Which of 12 crystals of three elements has a band gap of 1.00 eV, within 0.10 eV, was determined by calculating the band gap of the candidates one by one with AM05 in Quantum ESPRESSO. The mean nearest-neighbour distance of each candidate, as known from earlier calculations, is listed in the following table.

```
candidate	structure	mean nearest-neighbour distance (Å)
MgZnO2	P4/mmm	2.1221
Hg2TeS	R3m	2.6231
TaAlO4	I-4m2	1.9411
Rb2PtGe2	P-3m1	2.7632
SrHfO3	I4/mcm	2.1788
ZnCd2Te3	I-4m2	2.7415
Nb3VN4	P-6m2	2.1446
SnPbTe2	R-3m	3.1725
CsNbO3	P4mm	2.1114
Sc2InN3	P-3m1	2.2478
Au2PdSn	P-6m2	2.7215
BaZrO3	cubic perovskite	2.2716
```

For crystals of three elements, earlier results indicate that the band gap is mostly smaller when the mean nearest-neighbour distance is larger. This relation was applied in selecting the candidates.

The search was started with MgZnO2, giving 1.50 eV. The value being above the target, the next candidate was Sc2InN3, which has a larger mean nearest-neighbour distance (2.2478 Å). It gave 0.96 eV. Agreement within the tolerance was thereby obtained, and the search among the crystals was ended after two runs.